This page tracks a search through 15 crystals that contain boron for a minimum direct gap of 1.2 eV within 0.2 eV, with each candidate calculated separately in VASP 6.6.1 at the PBEsol level. From previous calculations we already know the formation energy of each candidate. These values are listed here.

```json
[
  {"candidate": "Al2B3N5", "structure": "C2", "formation energy (eV/atom)": -1.197},
  {"candidate": "AlGaB4N6", "structure": "Pm", "formation energy (eV/atom)": -0.923},
  {"candidate": "LaB2ClO4", "structure": "P-1", "formation energy (eV/atom)": -2.795},
  {"candidate": "Ba2HgB2O6", "structure": "R-3m", "formation energy (eV/atom)": -2.320},
  {"candidate": "Al5B2As5P2", "structure": "R3m", "formation energy (eV/atom)": -0.173},
  {"candidate": "AlGa4BN6", "structure": "Cm", "formation energy (eV/atom)": -0.741},
  {"candidate": "BaSc2B2O7", "structure": "R32", "formation energy (eV/atom)": -3.026},
  {"candidate": "In2BP3", "structure": "I-4m2", "formation energy (eV/atom)": 0.059},
  {"candidate": "B3SbP2", "structure": "Cmc2_1", "formation energy (eV/atom)": -0.065},
  {"candidate": "InBN2", "structure": "R-3m", "formation energy (eV/atom)": 0.713},
  {"candidate": "Ba3B2P4", "structure": "P2_12_12_1", "formation energy (eV/atom)": -0.659},
  {"candidate": "AlAg2BSe4", "structure": "I-4", "formation energy (eV/atom)": -0.312},
  {"candidate": "B3BiO6", "structure": "C2", "formation energy (eV/atom)": -2.233},
  {"candidate": "B3AsP2", "structure": "Cmc2_1", "formation energy (eV/atom)": -0.280},
  {"candidate": "AlB3P4", "structure": "P-43m", "formation energy (eV/atom)": -0.212}
]
```

For crystals that contain boron, earlier results suggest that the formation energy and the minimum direct gap mostly move in opposite directions, so those with a higher formation energy tend to have a smaller minimum direct gap. This guides the choice.

A first calculation for B3BiO6 gives a minimum direct gap of 4.3 eV. That is too high, so a crystal with a higher formation energy is next: In2BP3, whose formation energy is 0.059 eV/atom. It gives 0.3 eV. From a straight line through the previous two points, the target should correspond to a formation energy near -0.457 eV/atom. AlAg2BSe4, with -0.312 eV/atom, is the closest candidate left and comes out at 1.3 eV. That matches the target of 1.2 eV closely enough, and this crystal is the one the search was after.